Crystals that contain selenium: matching a target volume per atom

Which of 15 crystals that contain selenium has a volume per atom of 27.630 Å³, within 0.600 Å³? Each candidate is calculated in turn. The calculations use r2SCAN in the unnamed code. The mean atomic mass needs no calculation here. The known values are listed below.

| candidate | structure | mean atomic mass (u) |
|---|---|---|
| HfSe2 | P4_2/nmc | 112.1 |
| GeSe2 | P6_222 | 76.9 |
| FeRuSe4 | P2/m | 78.8 |
| ZnSe | zinc blende | 72.2 |
| Zn5Te4Se | R3m | 91.6 |
| Zn3SeS2 | P3m1 | 56.5 |
| Cd2Pb3Te3Se2 | Cm | 138.7 |
| WMo2Se9 | P-3m1 | 90.5 |
| Hg5Te2Se2S | R3m | 144.8 |
| ZnSe | P6_222 | 72.2 |
| GaInSe3 | R-3 | 84.3 |
| MgHgTeSe | R3m | 107.9 |
| SnSe | CsCl type | 98.8 |
| NaYSeS | Cm | 55.7 |
| Pb8Te4Se3S | I4/mmm | 152.3 |

Earlier results for crystals that contain selenium show a trend. Those with a higher mean atomic mass mostly have a larger volume per atom. This guides the choice. The rule applies only to crystals that contain selenium.

Cd2Pb3Te3Se2 is calculated first. Its volume per atom is 36.799 Å³. The result is too high. Next comes Zn5Te4Se, with a lower mean atomic mass of 91.6 u. Its value is 27.383 Å³. That is the crystal looked for. No further candidates are needed.